# Finding the strain along [010] under uniaxial stress that gives TaNbAsP (Pmm2) a set transverse strain

Using PBEsol in Quantum ESPRESSO 7.5, we searched for the strain along [010] under uniaxial stress giving a transverse strain of 0.28 % for TaNbAsP (Pmm2), to within 0.06 %. Only the settings -1.6, -0.8, +0.8 and +1.6 % were accessible to the calculations.

A first run at -1.6 % gave 0.60 %.

-0.8 % came next and gave 0.29 %. It was chosen because the value had been too high and a crystal that is stretched in one direction usually shrinks across it. This met the target of 0.28 % within the tolerance after two runs in total.